Finding the strain along [0001] under uniaxial stress that gives WMoN2 (P-3m1) a chosen mean nearest-neighbour distance

For WMoN2 (P-3m1), the question is which strain along [0001] under uniaxial stress gives a mean nearest-neighbour distance of 2.1638 Å within 0.0006 Å. It is answered with PBEsol calculations, run in VASP 6.6.1. Calculations can be run only at the settings -1, -0.5, 0, +0.5 and +1 %, so the answer has to be taken from among these values.

The search starts at 0 %, with a result of 2.1664 Å.

It is known that stretching a crystal usually moves its atoms apart. As the value obtained so far is too high, the search moves to -0.5 %, and the result there is 2.1635 Å. This is close enough to the target to fall within the tolerance, and the search finishes with two runs.